This section determines the pressure required for ZnPbSe2 (P3m1) to reach a band gap of 0.73 eV within 0.02 eV. All runs were performed in GPAW 26.7.0 at the PBE level. Of all conceivable settings, runs are possible only at 0, 1, 2 and 4 GPa.

An initial calculation at 1 GPa resulted in 0.63 eV. The value falls short of the target, and with a single point the direction of change is unknown. A second calculation at 2 GPa gave 0.53 eV. A linear estimate from the last two results places the target near 0.0 GPa. The closest available setting is 0 GPa, which gave 0.74 eV. This is within the tolerance of the target, and the search was ended after three runs.